Here 12 films with (001) faces are checked one at a time for an electron affinity of 1.250 eV, to within 0.200 eV, using PBE in GPAW. Here is the mean nearest-neighbour distance of each candidate, from earlier calculations.

```
candidate     crystal structure                     film  mean nearest-neighbour distance (Å)
CsGaS2(001)                C2/c                   13.8 Å                                2.617
CsCl(001)             rock salt                    7.1 Å                                3.452
CuAgF4(001)              P2_1/c                    5.7 Å                                1.903
SrCaGe(001)                Pnma                    9.2 Å                                3.063
TaNO(001)                P2_1/c                    7.7 Å                                1.957
ZrGeO4(001)                   –   11 Å, O at the surface                                1.857
AlN(001)              rock salt                    4.0 Å                                2.041
SrMgS2(001)                   –  12 Å, Mg at the surface                                2.682
Sc2AlN3(001)               Immm                    9.2 Å                                2.061
SrO(001)              rock salt                   15.6 Å                                2.547
ZrSiO4(001)              I4_1/a                   10.6 Å                                1.750
HfNF(001)                   P-1                    5.3 Å                                2.030
```

For films with (001) faces, the mean nearest-neighbour distance and the electron affinity have mostly moved in opposite directions in earlier results. So we pick candidates with that in mind.

The first candidate is AlN(001). Its electron affinity comes out at 2.063 eV.

The result is too high. We move to SrO(001), whose mean nearest-neighbour distance is larger at 2.547 Å, and get 1.142 eV.

Found it after two runs. The search ends.